To determine which of 10 films that contain bismuth has an ionisation energy of 7.43 eV (tolerance 0.03 eV), successive LDA calculations were performed in VASP, one candidate at a time.

Earlier calculations provide the mean nearest-neighbour distance of each candidate. These are collected in the following table.

```json
[
  {"candidate": "LuPtBi(110)", "crystal structure": "half-Heusler", "film": "9.2 Å", "mean nearest-neighbour distance (Å)": 2.74},
  {"candidate": "BiSb3Te4S2(010)", "crystal structure": "Cm", "film": "8.3 Å", "mean nearest-neighbour distance (Å)": 2.67},
  {"candidate": "BiSb(11-20)", "crystal structure": "R3m", "film": "8.8 Å", "mean nearest-neighbour distance (Å)": 2.96},
  {"candidate": "In5Bi2Sb3(110)", "crystal structure": "–", "film": "11 Å, Bi at the surface", "mean nearest-neighbour distance (Å)": 2.80},
  {"candidate": "Ga4BiSbP2(11-20)", "crystal structure": "–", "film": "8 Å, Bi at the surface", "mean nearest-neighbour distance (Å)": 2.41},
  {"candidate": "Al2BiAs(11-20)", "crystal structure": "R3m", "film": "8.4 Å", "mean nearest-neighbour distance (Å)": 2.51},
  {"candidate": "Bi2TeO2(100)", "crystal structure": "I4/mmm", "film": "3.9 Å", "mean nearest-neighbour distance (Å)": 2.29},
  {"candidate": "Li2NbBiO6(11-20)", "crystal structure": "R-3", "film": "10.3 Å", "mean nearest-neighbour distance (Å)": 1.93},
  {"candidate": "GaInBiAs(11-20)", "crystal structure": "P3m1", "film": "8.7 Å", "mean nearest-neighbour distance (Å)": 2.53},
  {"candidate": "Bi2SeO2(101)", "crystal structure": "I4/mmm", "film": "11.0 Å", "mean nearest-neighbour distance (Å)": 2.34}
]
```

Among films that contain bismuth, earlier results show that a larger mean nearest-neighbour distance generally goes with a lower ionisation energy. This trend guided the choice of candidates.

The search started with Ga4BiSbP2(11-20), yielding 4.77 eV.

With the result below the target, the search moved to Li2NbBiO6(11-20), whose mean nearest-neighbour distance is smaller at 1.93 Å, and obtained 7.45 eV.

This crystal thus satisfies the target of 7.43 eV and concludes the search.